Calculations with r2SCAN in VASP are used to find, among 13 crystals that contain antimony, one whose volume per atom is 22.06 Å³ within 0.50 Å³. Candidates are taken one at a time.

The search is guided by the mean atomic mass, known for all candidates and given below.

| candidate | mean atomic mass (u) |
|---|---|
| WSb2 (Pa-3) | 142.5 |
| ScAl2GaSb4 (P4/mmm) | 82.0 |
| In2Au2SnSb (R3m) | 144.0 |
| KMgSb (P4/nmm) | 61.7 |
| Ga4SbN3 (P6_3mc) | 55.3 |
| AlB3Sb2As2 (Pm) | 56.6 |
| AgSbTe2 (P4/mmm) | 121.2 |
| CuSiSbS (R3m) | 61.4 |
| AlGa6Sb7 (Imm2) | 92.7 |
| AlGa2In3Sb6 (P31m) | 103.5 |
| Ga3SbAsP (Imm2) | 72.8 |
| AlGaInSb3 (P3m1) | 96.1 |
| BeSnSb2 (I-42d) | 92.8 |

The choice is guided by earlier results for crystals that contain antimony: within that group, those with a higher mean atomic mass mostly show a larger volume per atom.

1. Beginning with Ga3SbAsP, the result is 23.78 Å³.
2. The result is above the target, which points to a crystal with a lower mean atomic mass. KMgSb, whose mean atomic mass is 61.7 u, gives 31.95 Å³.
3. The result for KMgSb moved away from the target, against the rule of thumb, so mean atomic mass is not all that counts. The search continues. Since the result exceeds the target, Ga4SbN3 is chosen next for its lower mean atomic mass of 55.3 u. Its value is 15.00 Å³.
4. A straight line through the last two results puts the target at a mean atomic mass of about 58.0 u. Of the candidates left, AlB3Sb2As2 comes closest (56.6 u), and it gives 18.53 Å³.
5. The result is below the target, which points to a crystal with a higher mean atomic mass. CuSiSbS, whose mean atomic mass is 61.4 u, gives 21.88 Å³.

The search therefore ends here, after five runs, with this crystal as the answer.